## Search over biaxial strain in the (001) plane for a chosen maximum zone-centre phonon frequency without LO shift of Si5Ge3 (Pmm2)

I want the biaxial strain in the (001) plane that brings the maximum zone-centre phonon frequency without LO shift of Si5Ge3 (Pmm2) to 496.49 cm⁻¹, within 2.00 cm⁻¹, and I find it through Tersoff calculations in LAMMPS 22 Jul 2025. Runs are possible at 0, +1.5, +3 and +4.5 %, and at no settings outside this list.

The run at 0 % comes first and gives 510.45 cm⁻¹. Because the first run, at the end of the range, gave a value that was too high, I could only move in one direction. I chose +1.5 % and obtained 497.88 cm⁻¹. The value is within the tolerance, which completes the search in two runs.